# A crystal with a chosen minimum direct gap among crystals that contain magnesium

Which of 14 crystals that contain magnesium has a minimum direct gap of 2.90 eV, within 0.10 eV? We calculate the minimum direct gap for one candidate at a time, using HSE06@PBE in GPAW 26.7.0. Before these calculations, the structures had been relaxed with a different method, r2SCAN.

We already know the mean atomic mass for all candidates. The table shows these values.

| candidate | structure | mean atomic mass (u) |
|---|---|---|
| MgZn3Cl8 | Immm | 42.0 |
| CaMg2Sb2 | P-3m1 | 66.4 |
| MgZn4S5 | Imm2 | 44.6 |
| MgZnCdHg3Te6 | P1 | 130.8 |
| Mg3Zn2Cd3S8 | Pm | 49.8 |
| Mg2Cd3Hg3Se8 | P222 | 101.2 |
| MgZnO2 | P-6m2 | 30.4 |
| MgPbS2 | P3m1 | 73.9 |
| Mg2GePbO4 | Cm | 49.1 |
| Mg3Zn3Cd2O8 | Cm | 38.9 |
| MgCd5SeS5 | Cm | 68.8 |
| MgZn8CdSe10 | P3m1 | 72.5 |
| MgZn3O4 | Amm2 | 35.6 |
| MgZn2O3 | I-4m2 | 33.8 |

For crystals that contain magnesium, earlier results show that the mean atomic mass and the minimum direct gap mostly move in opposite ways. So a higher mean atomic mass points to a smaller minimum direct gap. I chose candidates with this in mind. First we calculate MgZnO2. It gives 3.86 eV. The value is too high, so the next crystal needs a higher mean atomic mass. We try CaMg2Sb2 (66.4 u) and get 2.07 eV. Fitting a straight line to the last two results, we expect the target at a mean atomic mass of about 49.7 u. The best match left is Mg3Zn2Cd3S8, with 49.8 u. This gives 2.91 eV. This is within the tolerance. So this crystal is the one, found after three runs.